The density of crystals that contain silicon and the choice of one crystal to match a target

The exercise asked which of 11 crystals that contain silicon had a density of 5.44 g/cm³, within 0.30 g/cm³. The density was calculated with PBEsol in VASP, one candidate at a time.

For every candidate, the mean atomic mass had been known beforehand. The table below gave it.

| candidate | mean atomic mass (u) |
|---|---|
| Zr3TaSi3Ge (Pmm2) | 76 |
| BaSc2Si2O8 (P-3) | 32 |
| Si5C3 (Amm2) | 22 |
| Zr3Hf3SiC2N3 (Cm) | 75 |
| Si7Ge2SnC2 (Cm) | 40 |
| TaW2Si3 (Cm) | 105 |
| ZnSiN2 (R3m) | 30 |
| Ta3Si3C5 (Cm) | 62 |
| ZrTi2NbSi8 (Pmm2) | 42 |
| SiGe2Pb (Pmm2) | 95 |
| HfGa4Si2GeO14 (Cm) | 37 |

The choice was guided by earlier results for crystals that contain silicon: among them, a higher mean atomic mass mostly came with a higher density. The search started with SiGe2Pb. Its density was 6.08 g/cm³. Being too high, the result led to the choice of Zr3TaSi3Ge, a crystal with a lower mean atomic mass of 76 u, which yielded 7.34 g/cm³. The rule of thumb failed for Zr3TaSi3Ge, whose result moved away from the target. Since mean atomic mass evidently did not settle the matter alone, we carried on. Since the last result was too high, a candidate with a lower mean atomic mass was taken. For Ta3Si3C5 (62 u), 9.89 g/cm³ was obtained. Against expectation, Ta3Si3C5 took the result further from the target. This showed that more than mean atomic mass was involved, and the search continued. Since the last result was too high, a candidate with a lower mean atomic mass was taken. For Si5C3 (22 u), 2.95 g/cm³ was obtained. A straight line through the last two results put the target at a mean atomic mass of about 36 u. Of the remaining candidates, HfGa4Si2GeO14 came nearest, at 37 u, and gave 5.33 g/cm³. This crystal fell within the tolerance, so the search was complete after five runs.